Search among crystals of three elements for a wanted effective electron mass

Among 15 crystals of three elements, we looked for a crystal with an effective electron mass of 0.23 mₑ, within 0.03 mₑ. Each candidate was calculated separately with PBEsol in Quantum ESPRESSO 7.5.

Earlier calculations had given the minimum direct gap for every candidate. The values were as follows.

```
candidate	minimum direct gap (eV)
GaInP2 (P-4m2)	0.899
Na2HgO2 (I4/mmm)	1.836
LiAlTe2 (I-42d)	2.197
Ca2SeS (P4/mmm)	1.995
YInO3 (P3m1)	2.005
Mg3ZnS4 (R-3m)	2.068
Zr2Hf3O10 (R-3m)	3.692
YTlBr4 (Cmmm)	2.762
Al3GaSb4 (I-42m)	0.958
Mg4Ga2O7 (P6_3/mmc)	2.741
AlBN2 (P-4m2)	2.938
AlGa2N3 (Imm2)	2.442
Tl3Br2Cl (P-6m2)	1.700
Na2SiO3 (Cmc2_1)	4.258
ScInO3 (R32)	3.112
```

Earlier results for crystals of three elements showed that those with a larger minimum direct gap mostly had a larger effective electron mass, and this guided the choice of candidates. AlBN2 was taken first, and its effective electron mass came out at 0.42 mₑ. The result was above the target, and we moved to a smaller minimum direct gap with Mg3ZnS4 (2.068 eV), which gave 0.33 mₑ. From the last two results, a linear estimate pointed to a minimum direct gap of about 1.101 eV. Among the remaining candidates, Al3GaSb4 was closest, with 0.958 eV, and its result was 0.14 mₑ. A linear estimate based on the last two results gave a minimum direct gap of about 1.484 eV. Tl3Br2Cl, with 1.700 eV, came nearest of the candidates left and gave 0.24 mₑ. That result matched 0.23 mₑ within the tolerance, so the search stopped after four runs.